**Screening of crystals of space group Cmmm that contain silver for a target formation energy**

Target: a formation energy of 0.2509 eV/atom within 0.0400 eV/atom, among 9 crystals of space group Cmmm that contain silver. Each candidate was calculated individually with MACE-MPA-0 using MACE 0.3.16. The table below lists the mean nearest-neighbour distance of each candidate as known from earlier calculations.

\begin{tabular}{lr}
\hline
candidate & mean nearest-neighbour distance (Å) \\
\hline
Na6AgAuO4 & 2.177 \\
AgRu & 2.704 \\
LiTa2AgS6 & 2.509 \\
In3Ni2Ag & 2.686 \\
AgPt3 & 2.781 \\
CoCu2Ag & 2.653 \\
TaAg & 2.753 \\
Zn4Ni3Ag & 2.555 \\
Zr2Ag & 3.024 \\
\hline
\end{tabular}

Among crystals of space group Cmmm that contain silver, a larger mean nearest-neighbour distance has mostly gone with a higher formation energy in earlier results, and the selection was made accordingly.

1. First, Zn4Ni3Ag was calculated. The result is -0.1789 eV/atom.
2. To raise the result, a candidate with a larger mean nearest-neighbour distance was selected: TaAg, with 2.753 Å. It gives 0.3553 eV/atom.
3. A straight line through the last two points reaches the target at a mean nearest-neighbour distance of about 2.714 Å. Among the candidates not yet calculated, AgRu (2.704 Å) is closest and yields 0.6125 eV/atom.
4. The result for AgRu moved away from the target, contrary to the rule of thumb, so the mean nearest-neighbour distance alone does not determine the outcome. The search was continued. To lower the result, a candidate with a smaller mean nearest-neighbour distance was selected: CoCu2Ag, with 2.653 Å. It gives 0.2625 eV/atom.

This crystal is the one sought, and the search ends after four runs.